Let us ask at what pressure the lattice parameter a of GaCuSeS (Cc) equals 7.813 Å, allowing a tolerance of 0.010 Å. The answer comes from calculations with PET-OMat-S, made in UPET. Calculations are available only at the following settings: 0, 2, 4 and 8 GPa.

At 2 GPa, the starting point, the result is 7.735 Å.
The value so far is too low. Since pressure usually shortens the lattice parameters, the next setting lies on the side that corrects this, and it is 0 GPa. It gives 7.807 Å.
The target of 7.813 Å is thus met within the tolerance, and the search ends.